### Finding the share of Fe replaced by Pd that gives Fe2CoNi (P-6m2) the net spin moment per atom we want

Our goal here is a net spin moment per atom of 1.77 μB for Fe2CoNi (P-6m2), within 0.05 μB. We vary the share of Fe replaced by Pd and calculate each setting with PBE in VASP 6.6.1. We can only run calculations at 0, 33.3, 50, 83.3 and 100 %, so those are the settings we have to work with.

We start at 33.3 % and get 1.55 μB. That lands below the target. To see which way to go, we run a second time at 50 % and get 1.37 μB.

We take a linear estimate through the last two runs: about 13 %. The nearest available setting, 0 %, gives 1.79 μB. That falls inside the tolerance around the target, and we are done after three runs.

This table collects the runs described above, in the order we did them.

| share replaced (%) | net moment per atom (μB) |
|---|---|
| 33.3 | 1.55 |
| 50 | 1.37 |
| 0 | 1.79 |